### Strain along [001] under uniaxial stress required for a target band gap in SiGe (zinc blende)

This search finds the strain along [001] under uniaxial stress for which SiGe (zinc blende) reaches a band gap of 1.179 eV, with a tolerance of 0.030 eV. Runs use HSE06 in VASP. Runs are possible only at -3.6, -2.4, -1.2 and 0 %.

The search begins at -3.6 %, with a result of 0.619 eV. The opening run at the end of the available range fell short of the target. With one side excluded, -1.2 % is tried next. It gives 0.989 eV. From a straight line through the last two points, the target lies near 0.0 %. At 0 %, the nearest setting, the result is 1.172 eV. The target is met within the tolerance, which ends the search.